The search described below seeks the pressure at which ZnGeAsN (P3m1) has a mean nearest-neighbour distance of 2.096 Å, within 0.002 Å, with every run done with PBE in Quantum ESPRESSO. Runs are available at 0, 2.5, 5 and 7.5 GPa and at no other settings, which means the setting in question can only be one of these.

The initial run is made at 0 GPa and gives 2.141 Å. It is known that pressure usually brings the atoms closer together. With the current value too high, this pointed the search toward 2.5 GPa, and the run there gave 2.125 Å. A straight line through the last two runs reaches the target at about 7.0 GPa, so the nearest available setting, 7.5 GPa, is taken next and gives 2.097 Å. With 2.097 Å at 7.5 GPa, the target of 2.096 Å is met, after three runs in total.